Calculations with PBEsol+D3(BJ), run in GPAW, are used to find the pressure at which Cu3Au (Cu3Au type) has a density of 14.05 g/cm³ to within 0.06 g/cm³. Only the following settings can be calculated: 0, 5, 10, 15 and 20 GPa.

At 0 GPa, the first result is 12.95 g/cm³. With the result too low and given that pressure raises the density, the search moves to 10 GPa: 13.55 g/cm³. A straight line through the last two runs reaches the target at about 18.3 GPa. The nearest available setting is 20 GPa, which gives 14.07 g/cm³. The result is close enough to the target, and no further runs are needed.